### Search over biaxial strain in the (0001) plane for a target strain normal to the plane in TaCr5N6 (P-6m2)

At which biaxial strain in the (0001) plane does TaCr5N6 (P-6m2) reach a strain normal to the plane of −0.9 %, to within 0.2 %? This is settled by MACE-MPA-0 calculations run in MACE 0.3.16. Available settings for the runs: -3, -1.5, +1.5 and +3 %, and no others.

At −3 %, the first calculation returns 1.6 %.

Because a crystal that is stretched in a plane usually gets thinner across it, a value that is too high means stepping toward +1.5 %. Result: −0.8 %. Close enough to −0.9 %. Done after two runs.